**Finding a crystal with a chosen density among crystals of two elements**

Which of 10 crystals of two elements has a density of 7.82 g/cm³, within 0.40 g/cm³? We calculate the density for one candidate at a time. Each run uses AM05 in SIESTA.

The following table gives the known mean atomic mass of every candidate.

```
candidate  structure  mean atomic mass (u)
YMg        CsCl type                  56.6
CaGe2           R-3m                  61.8
ZnTe       NiAs type                  96.5
PtSb       NiAs type                 158.4
LiMg       CsCl type                  15.6
CdSe        wurtzite                  95.7
HgPd          P4/mmm                 153.5
TaMo       CsCl type                 138.4
AlGa4         P4/nbm                  61.2
ZnO        rock salt                  40.7
```

Among crystals of two elements, a higher mean atomic mass mostly goes with a higher density. This is known from earlier results. It guides the choice of candidates.

1. The first calculation is for CaGe2. It gives 4.32 g/cm³.
2. The last result is too low. We therefore try ZnTe, whose mean atomic mass of 96.5 u is higher. This gives 6.88 g/cm³.
3. The result is below the target. The next candidate should have a higher mean atomic mass. We take HgPd, whose mean atomic mass is 153.5 u. It gives 15.17 g/cm³.
4. The last result is too high. We therefore try TaMo, whose mean atomic mass of 138.4 u is lower. This gives 14.06 g/cm³.

The search ends here without a match. Based on the results so far and the rule that guided the search, the wanted crystal should have a mean atomic mass between 96.5 u and 138.4 u. None of the untried candidates has a mean atomic mass in that range. The closest result was that of ZnTe, with 6.88 g/cm³. The search took four runs in total.